At which strain along [0001] under uniaxial stress does the density of TiTa2Co9 (P-3m1) reach 10.795 g/cm³, within 0.008 g/cm³? We answer this with SevenNet-l3i5 calculations in SevenNet. Only -1.2, 0, +1.2 and +2.4 % can be chosen as settings for a run.

The first run, at +2.4 %, gives 10.739 g/cm³. The current value is too low, and since stretching a crystal usually lowers its density, we choose 0 % for the next run. It yields 10.847 g/cm³.

Fitting a straight line through the last two results gives about +1.2 %. The next run is at +1.2 %, as close as we can get, and it gives 10.795 g/cm³. With this, we are within the tolerance of the target, and no further runs are needed.

The table below lists every run described above, in the order in which it was made.

| strain (%) | density (g/cm³) |
|---|---|
| 2.4 | 10.739 |
| 0 | 10.847 |
| 1.2 | 10.795 |